The question here is which of 9 crystals of space group I4/mcm has a volume per atom of 15.905 Å³, within 0.500 Å³. I calculated the volume per atom for one candidate at a time with PBE in CP2K 2026.2.

The following table gives the known mean atomic mass for every candidate.

| candidate | mean atomic mass (u) |
|---|---|
| Ta2Ni | 140.20 |
| Pd2B | 74.55 |
| SrTaNO2 | 62.91 |
| GaBiO3 | 65.34 |
| MgTiO3 | 24.03 |
| MgZrO3 | 32.71 |
| PdPb2 | 173.61 |
| In5Bi3 | 150.13 |
| MgHfO3 | 50.16 |

The choice was guided by earlier results for crystals of space group I4/mcm, in which a higher mean atomic mass mostly came with a larger volume per atom. I began with GaBiO3, which gave 12.171 Å³. With the result too low, a higher mean atomic mass was called for, and Pd2B (74.55 u) came next, giving 12.084 Å³. Against expectation, Pd2B moved the value away from the target, and the mean atomic mass is therefore not the whole story. To bring the value up, I chose Ta2Ni, whose mean atomic mass is higher at 140.20 u. Its result was 15.655 Å³. Its value matches the target of 15.905 Å³ within the tolerance, so this is the crystal I was looking for.